We want the biaxial strain in the (11-20) plane at which CrAuTe2 (P-3m1) has a volume per atom of 24.1 Å³, with a tolerance of 0.1 Å³. Each run is a PET-OMat-S calculation in UPET. The available settings are -2, -1, 0, +1 and +2 %. Values between them cannot be run.

Run 1 is at 0 % and gives 23.7 Å³. The next run uses +1 % and gives 23.9 Å³. This choice follows from two facts: the value so far is too low, and stretching a crystal usually gives it more volume. The linear estimate from the last two runs is about +2.0 %. At +2 %, the nearest available setting, the result is 24.1 Å³. No further runs are needed, because this value is within the tolerance. In total, the search took three runs.